## Density of LiMgPt4 (P-6) as a function of biaxial strain in the (0001) plane

The target is a density of 14.55 g/cm³ for LiMgPt4 (P-6), within 0.04 g/cm³. I varied the biaxial strain in the (0001) plane and calculated each setting with PW91 in VASP. The settings available to me are 0, +1.2, +2.4 and +3.6 %, and nothing in between.

I started at 0 %. That gives 14.69 g/cm³. The current value is too high. The relevant fact here is that stretching a crystal usually lowers its density. Following it, the next setting is +1.2 %. That run gives 14.47 g/cm³. Between the neighbouring settings 0 % and +1.2 %, the result passes through 14.55 g/cm³. Neither of them lands within the tolerance, though. +1.2 % comes closest, with 14.47 g/cm³. If the result changed linearly between them, the target would sit at roughly +0.8 %.